## Which biaxial strain in its plane gives Mo3Se5S (single layer) the minimum direct gap we want

At what biaxial strain in its plane does the minimum direct gap of Mo3Se5S (single layer) come to 1.910 eV (within 0.020 eV)? To find out, we ran HSE06 calculations in VASP 6.6.1. The structures used here come from an earlier relaxation with PBE. The available settings are -0.75, 0, +0.75 and +1.5 %, and no others can be run.

Our first run is at 0 %, with a result of 1.960 eV.
The value is too high, but one run does not show the direction. We try +0.75 % next and get 1.870 eV.
This search finishes without a setting inside the tolerance. The closest result is 1.870 eV, from +0.75 %. The target of 1.910 eV falls between the results of the neighbouring settings 0 % and +0.75 %, and a straight-line estimate places it near +0.42 %.